Runs with r2SCAN in GPAW determine the pressure at which Mg2Cd2TeS3 (Pmmm) has a volume per atom of 20.29 Å³, within 0.09 Å³. Only the settings 0, 2, 4 and 8 GPa are available for this search.

Starting at 8 GPa, the calculation gives 19.41 Å³. The value so far is too low. Since pressure lowers the volume per atom, the search moves to 4 GPa, which gives 20.23 Å³. With this result inside the tolerance, the search concludes after two runs.